### Finding a target mean nearest-neighbour distance among crystals that contain scandium

Among 12 crystals that contain scandium, we seek one whose mean nearest-neighbour distance is 2.07 Å, to within 0.02 Å. Runs in VASP 6.6.1 with PBE give the mean nearest-neighbour distance candidate by candidate. The following list shows the mean atomic mass, known for all candidates.

| candidate | mean atomic mass (u) |
|---|---|
| ScHO2 (Pnma) | 19.5 |
| ScAuGe (P6_3mc) | 104.9 |
| Sc4AlIn2N7 (Imm2) | 38.2 |
| CeSc2PbO6 (R32) | 53.3 |
| YSc4N5 (I4/m) | 33.9 |
| ScInSe3 (R-3c) | 79.3 |
| Sc2SnPbO6 (Pmn2_1) | 51.2 |
| Sc2RuBiO6 (R3) | 49.6 |
| Y2Sc3AlN6 (Cm) | 35.3 |
| Mg3Sc2N4 (C2/c) | 24.3 |
| Sc5AlN6 (C2/m) | 28.0 |
| ScIn7N8 (C2/m) | 60.0 |

Earlier results for crystals that contain scandium show a trend: the mean atomic masses and mean nearest-neighbour distances mostly rise together. This trend steers the choice of the next candidate.

1. The search begins with Sc2SnPbO6, whose mean nearest-neighbour distance is 2.14 Å.
2. That is too high, so the next candidate has a lower mean atomic mass: Sc2RuBiO6, at 49.6 u. It gives 2.08 Å.

The value falls within the tolerance, which makes this the crystal the search looks for.